Let us find the thickness of a film with (110) faces at which CsRbSnBr6 (F-43m) reaches a mean nearest-neighbour distance of 2.902 Å, to within 0.001 Å. We try settings one at a time, calculating each with MACE 0.3.16 at the MACE-MPA-0 level. Keep in mind that results can be obtained for 3.9, 7.9, 11.8 and 15.7 Å only, so those are the settings we can check.

Our first try is at 11.8 Å, and it comes out at 2.895 Å.

The value is below the target, but a single run does not show the direction. A second run at 15.7 Å gives 2.902 Å. That is within the tolerance of the target, so no further runs are needed.